How to tune the minimum direct gap of GeS2 (P4_2/nmc) through the biaxial strain in the (001) plane

Our goal is a minimum direct gap of 1.458 eV for GeS2 (P4_2/nmc), within 0.020 eV, and the setting we can change is the biaxial strain in the (001) plane. We find it by running PBE+D3(BJ) calculations in VASP. To answer this, we work with a short list of settings: -4.5, -3, -1.5 and 0 %. No other settings can be used for the runs.

Our first calculation is at 0 %, and the result is 1.286 eV. A value that is too low at an extreme setting narrows the search a good deal: only the settings on one side are left. Following this, we move on to -1.5 %. The calculation gives 1.447 eV. That result lies within the tolerance, and we can stop here. The search took two runs.